Finding the biaxial strain in the (010) plane that gives TaNb3P4 (C2) a chosen volume per atom

Which biaxial strain in the (010) plane gives TaNb3P4 (C2) a volume per atom of 15.31 Å³, within 0.05 Å³? Calculations with PET-OMAD-S, carried out in UPET 0.3.1, settle this. The accessible settings are limited to -3, -1.5, 0, +1.5 and +3 %.

Starting at 0 %, the calculation returns 15.54 Å³. The value so far is too high. It is known that stretching a crystal usually gives it more volume. The next run therefore uses -1.5 %, which gives 15.32 Å³. This lies within the tolerance of the target, and the search ends.